### Finding a target density among crystals that contain bromine

Using PBE in the unnamed plane-wave code, I calculate the density of 12 crystals that contain bromine one by one until one comes to 2.058 g/cm³, within 0.200 g/cm³. The following table gives the known mean atomic mass of every candidate.

\begin{tabular}{lrr}
\hline
candidate & structure & mean atomic mass (u) \\
\hline
BBr2 & I4\_1/amd & 56.87 \\
BeSi2Br & P6/mmm & 36.27 \\
KBr & NiAs type & 59.50 \\
LiBr & NiAs type & 43.42 \\
Ta3Br2 & R-3m & 140.53 \\
SiBr5 & F-43m & 71.27 \\
SbBr & P4/mmm & 100.83 \\
Ag2IBr & P4/mmm & 105.64 \\
In2TeBr4 & P6mm & 96.69 \\
Hf2Pd2Se2Br2O3 & P6mm & 85.05 \\
RbBr & P2\_1/m & 82.69 \\
Hg3PdBr3Cl2 & P4/mmm & 113.20 \\
\hline
\end{tabular}

For crystals that contain bromine, a higher mean atomic mass has mostly gone with a higher density in earlier results, and this guides my choice. Starting with Hg3PdBr3Cl2, I find 5.535 g/cm³. The result is above the target. I therefore choose SiBr5, with a lower mean atomic mass of 71.27 u, and get 2.112 g/cm³. So this crystal is the one I wanted, and I stop here.